For TiAl (P4/mmm), the question is which pressure gives a change in volume per atom of -2.418 % within 0.300 %. Each run is a PBEsol calculation in VASP 6.6.1. The entries for this crystal cover 2, 4, 6 and 8 GPa and no other settings.

The search begins at 2 GPa with a result of -1.591 %. Because the first run, at the end of the range, gave too high a value, all remaining candidates lie on one side. The next is 6 GPa, with a result of -4.444 %.

By linear estimate from the last two runs, the target lies near 3.2 GPa. The run at 4 GPa, the closest setting available, gives -3.065 %. No available setting meets the target. The neighbouring settings 2 GPa and 4 GPa bracket -2.418 %, yet both results fall outside the tolerance. Setting 4 GPa comes closest with -3.065 %, and linear interpolation places the target near 3.1 GPa.